Calculations with PBEsol in the unnamed plane-wave code are used to find the shear strain between [001] and [110] that gives Ir (fcc) an electron mean free path at 300 K of 9.03 nm, with a tolerance of 0.04 nm. Runs are available at 0, +1.8, +3.6 and +5.4 % and at no intermediate or further settings.

The first run, at 0 %, gives 9.13 nm. With the first run at the edge of the range giving too high a value, the search could only move in one direction. +3.6 % was therefore used next and gave 8.73 nm. With the target between the results at 0 % and +3.6 %, a run at +1.8 % is made next and gives 9.03 nm. This is within the tolerance, so the search ends after three runs.

The table below records each of the runs described above in the sequence in which they were carried out.

```
strain (%)  electron mean free path at 300 K (nm)
0                                            9.13
3.6                                          8.73
1.8                                          9.03
```